Calculations with PBE in CP2K 2026.2 are used to find the strain along [010] under uniaxial stress at which the effective electron mass of ZrGeO4 (P2_1/m) equals 1.189 mₑ within 0.002 mₑ. The choice is limited to -2, -1, 0, +1 and +2 %, since calculations are possible at these settings and at no others.

The first run, at -1 %, gives 1.194 mₑ. Too high, but the direction is not yet clear from a single run. A second run at -2 % gives 1.216 mₑ. Since the last step went the wrong way, the next run is at 0 %, on the opposite side. It gives 1.190 mₑ. This is within the tolerance. The search is complete after three runs.